This search concerns C (diamond) and its minimum direct gap. The target is 7.063 eV, with a tolerance of 0.005 eV. The setting to vary is the pressure, and the runs use HSE06@PBE in GPAW. Before these calculations, the structures were relaxed with another method. That method was PBEsol. The only settings that can be computed are 0, 4, 8, 12 and 16 GPa.

The first setting tried is 12 GPa. The calculation gives 7.035 eV. This value is too low. One run does not show which way to go. A second run is therefore made at 16 GPa. It gives 7.061 eV. The result falls inside the tolerance. The search is complete.